This section determines the pressure at which the density of AlMo3 (Pm-3n) reaches 9.19 g/cm³, within 0.02 g/cm³. The question is answered by calculations with PBEsol in the unnamed plane-wave code. Calculations can be performed only at the following settings: 0, 3, 6 and 12 GPa.

At 0 GPa, the first run produces a value of 8.78 g/cm³. It is known that pressure raises the density. As the value at this stage is too low, the search proceeds to 6 GPa, which gives 8.99 g/cm³. Drawing a straight line through the two most recent runs gives an estimate of about 11.7 GPa. Of the available settings, 12 GPa lies nearest, and the run there gives 9.19 g/cm³. The run at 12 GPa, giving 9.19 g/cm³, satisfies the target of 9.19 g/cm³ after three runs.